# Screening formation energies of crystals of space group Immm

Search among 9 crystals of space group Immm for one with a formation energy of −1.30 eV/atom, with a tolerance of 0.10 eV/atom. The formation energy of each candidate is calculated in turn, with MACE-MPA-0 in MACE. Previous calculations give these mean nearest-neighbour distances for the candidates.

| candidate | mean nearest-neighbour distance (Å) |
|---|---|
| In3Pd | 2.85 |
| Hf2GeSnO8 | 1.99 |
| TaNbAl2O8 | 1.96 |
| NaLi5MnCl8 | 2.58 |
| Hf2AlSi2 | 2.54 |
| Zr3V2N5 | 2.18 |
| CaS2 | 2.38 |
| Ag8S | 2.59 |
| BiSbS3 | 2.65 |

For crystals of space group Immm, past results show a larger mean nearest-neighbour distance usually together with a higher formation energy. Candidates are picked accordingly.

A first calculation on Hf2AlSi2 returns −0.62 eV/atom. Above target, so the next pick is Zr3V2N5, whose mean nearest-neighbour distance, 2.18 Å, is smaller. Result: −1.39 eV/atom. Close enough to −1.30 eV/atom. This crystal is the one, found after two runs.